# AlNi3 (Cu3Au type): adjusting strain along [111] under uniaxial stress to reach a given density

At what strain along [111] under uniaxial stress does AlNi3 (Cu3Au type) have a density of 7.77 g/cm³, to within 0.01 g/cm³? I find out with calculations in the unnamed code, using PBEsol. Only the settings -1.6, -0.8, 0, +0.8 and +1.6 % are open to calculation.

At 0 % the result is 7.74 g/cm³. The value so far is too low. Since stretching a crystal usually lowers its density, I move to −1.6 %, which gives 7.81 g/cm³. A straight line through the last two runs reaches the target at about −0.69 %. The nearest setting available is −0.8 %, which gives 7.77 g/cm³. This result lies close enough to 7.77 g/cm³, and the search ends after three runs.